The question here is at which biaxial strain in the plane normal to [001] the pressure of SnO2 (rutile) reaches 3.42 GPa, within 0.20 GPa. I answered it with PBE calculations in the unnamed code. I could run the calculations only at the following settings: -3, -2.4, -1.8, -1.2 and −0.6 %.

The first run, at −3 %, gave 5.84 GPa.

The last result was too high, and because stretching a crystal lowers the pressure in it, the following run used −1.8 %. It returned 3.37 GPa.

Since this value lies within the tolerance, no further runs were needed, and the search took two runs in total.